This section describes a search among 13 crystals that contain copper for a Fermi velocity of 2.2 ×10⁵ m/s, allowing 0.4 ×10⁵ m/s. Candidates are calculated one at a time with PBE+D3(BJ) in Quantum ESPRESSO. The atomic positions and cell shapes had already been relaxed with PBEsol before the present calculations. Before the search begins, the mean atomic mass is known for all candidates. The values are listed below.

```
candidate  structure  mean atomic mass (u)
MgCuO2          R-3m                 29.96
ZnCu            R-3m                 64.46
GaCuS2        P4/mmm                 49.35
InCu2Ag         P3m1                 87.45
GaCuSeS         P3m1                 61.08
AlCuAg2       P4/mmm                 76.57
Cu2NCl            C2                 44.14
ZnCu          P4/mmm                 64.46
ZnCuO2          P3m1                 40.23
Cu2IN             C2                 67.00
GaCuTe2       P4/mmm                 97.12
Cu2AgAu         P3m1                107.98
ZnCu       CsCl type                 64.46
```

Among crystals that contain copper, a higher mean atomic mass mostly goes with a higher Fermi velocity, as earlier results show. This tells us which candidates to try first.

1. Our first calculation is for GaCuTe2, and the result is 7.8 ×10⁵ m/s.
2. Since the value is too high, we choose ZnCu (R-3m), which has a lower mean atomic mass of 64.46 u. The calculation yields 11.5 ×10⁵ m/s.
3. With ZnCu (R-3m) the value moves away from the target, which shows that the mean atomic mass is not the only factor. We carry on with the search. Since the value is too high, we choose MgCuO2, which has a lower mean atomic mass of 29.96 u. The calculation yields 1.3 ×10⁵ m/s.
4. If the value changed linearly with the mean atomic mass, the target would lie at about 33.00 u. Of the candidates still open, ZnCuO2 (40.23 u) is the closest, and it gives 2.2 ×10⁵ m/s.

Since the result falls within the tolerance, the search ends with this crystal.